# Finding the pressure that gives LaYCuS4 (I4mm) a target change in volume per atom

The goal is a change in volume per atom of -11.9 %, within 0.5 %, for LaYCuS4 (I4mm), and the setting we vary is the pressure. All runs use PBEsol in VASP 6.6.1. Because runs can only be done at 5, 10, 15 and 20 GPa, the question has to be settled at one of these settings.

At 20 GPa, the first calculation yields -15.1 %. Since the extreme setting we began with gave a value that was too low, the search could only proceed in one direction. Running 15 GPa next gave -12.2 %. That is close enough to the target of -11.9 %, and no further runs are needed.